### Tuning the lattice parameter a of K2AgWBr6 (Fm-3m) by pressure

Target: a lattice parameter a of 10.462 Å for K2AgWBr6 (Fm-3m), within 0.020 Å. The setting varied is pressure, and the lattice parameter a is calculated with PBEsol using GPAW. Runs are available only at 0, 1, 2 and 4 GPa.

Run 1 was made at 2 GPa and gave 10.391 Å. Current result: too low. It is known that pressure usually shortens the lattice parameters. That points to 0 GPa, which gives 10.572 Å. Drawing a straight line through the last two results puts the target near 1.2 GPa. At 1 GPa, the nearest setting available, the result is 10.475 Å. The result meets the target (10.462 Å) within tolerance. Search complete.